## Solution: picking one of the crystals of two elements with a set Drude plasma energy

Problem: which of 10 crystals of two elements has a Drude plasma energy of 7.38 eV, within 0.20 eV? The Drude plasma energy is calculated with PBEsol in FLEUR, one candidate at a time. All structures come from an earlier relaxation with PBE, a different method. Given data: the Fermi velocity of every candidate, taken from earlier calculations.

| candidate | mean Fermi velocity (×10⁵ m/s) |
|---|---|
| AlRh (CsCl type) | 5.39 |
| NbIr (P4/mmm) | 6.08 |
| WMo (CsCl type) | 6.24 |
| HfN (rock salt) | 10.83 |
| LiPt (WC type) | 8.53 |
| ZrH2 (I4/mmm) | 4.17 |
| TiC (rock salt) | 5.62 |
| GaCo (CsCl type) | 2.49 |
| NbRh (P4/mmm) | 5.91 |
| ZrN (rock salt) | 10.12 |

Since earlier results for crystals of two elements mostly pair a higher Fermi velocity with a higher Drude plasma energy, this trend directs the search. The search begins with NbIr, which gives 7.69 eV. Too high. Next is TiC, chosen for its lower Fermi velocity of 5.62 ×10⁵ m/s, and it gives 3.56 eV. Too low. Next is NbRh, chosen for its higher Fermi velocity of 5.91 ×10⁵ m/s, and it gives 7.46 eV. Here the crystal meets the target of 7.38 eV, and no further candidates need checking.